The question here is which biaxial strain in the (100) plane brings the maximum zone-centre phonon frequency without LO shift of MgHgF4 (Cmmm) to 478 cm⁻¹, within 2 cm⁻¹. I ran PBE in VASP to find it. The available runs cover -1.6, -0.8, 0, +0.8 and +1.6 % and nothing in between.

I start at 0 % and get 455 cm⁻¹.

Since the result is too low and one point gives no direction, I add a run at +1.6 %. It gives 444 cm⁻¹.

That moved away from the target. I switch to -1.6 %, on the other side, and get 479 cm⁻¹.

This result meets the target within the tolerance, and three runs were enough.

Between the runs, the interpolated setting for exactly 478 cm⁻¹ is about -1.533 %.